The target is a formation energy of −2.555 eV/atom, within 0.100 eV/atom. The candidates are 11 crystals that contain bismuth. They are calculated one after the other with MACE-MPA-0 in MACE 0.3.16.

We start from earlier calculations of the volume per atom. The table gives it for every candidate.

```
candidate   structure  volume per atom (Å³)
Cu2BiCl           R3m                22.217
Sc2AlBiO6         R32                12.677
Pt4Bi7Sb           R3                26.241
In4BiSb3         Pmm2                36.877
LiHf2BiO6          R3                13.414
Bi2Te2O        P4/nmm                29.613
BiSbO3            R-3                16.951
GaBi        CsCl type                25.560
GaBi2SbTe6         Cm                33.903
LiZr2BiO6      P4/mmm                14.382
Sc3BiS2O4        Amm2                15.079
```

The choice is guided by earlier results. For crystals that contain bismuth, a larger volume per atom mostly means a higher formation energy.

First comes Pt4Bi7Sb. The calculated formation energy is −0.286 eV/atom.

Since the result is too high, the next choice is Sc2AlBiO6, with a smaller volume per atom of 12.677 Å³. The calculation gives −2.743 eV/atom.

A straight line through the last two results puts the target at a volume per atom of about 13.715 Å³. Of the remaining candidates, LiHf2BiO6 comes nearest, at 13.414 Å³. It gives −2.846 eV/atom.

LiHf2BiO6 does not follow the rule of thumb. Its result lies further from the target. The volume per atom is clearly not the only factor, and the search goes on. Since the result is too low, the next choice is Sc3BiS2O4, with a larger volume per atom of 15.079 Å³. The calculation gives −2.490 eV/atom.

Its result lies within the tolerance of the target value, −2.555 eV/atom. This crystal is the one sought.